## Adjusting the thickness of a film with (001) faces to set the maximum atomic spin moment of VCr2O6 (P4_2/mnm)

We determine, through calculations with RPBE in SIESTA, the thickness of a film with (001) faces at which the maximum atomic spin moment of VCr2O6 (P4_2/mnm) equals 2.285 μB within 0.001 μB. The crystal structures used here had been relaxed beforehand with a different method, PBEsol. Because the runs could be performed only at 4.3, 8.6, 12.8 and 17.1 Å, the search for the wanted value is restricted to these settings.

Starting at 8.6 Å, the calculation returns 2.276 μB. The result lies below the target, and with only one run the direction is unknown, so a second run follows at 17.1 Å, giving 2.288 μB. With the target bracketed by the runs at 8.6 Å and 17.1 Å, the next calculation at 12.8 Å gives 2.285 μB. The value is therefore acceptable, and the search concludes after three runs in total.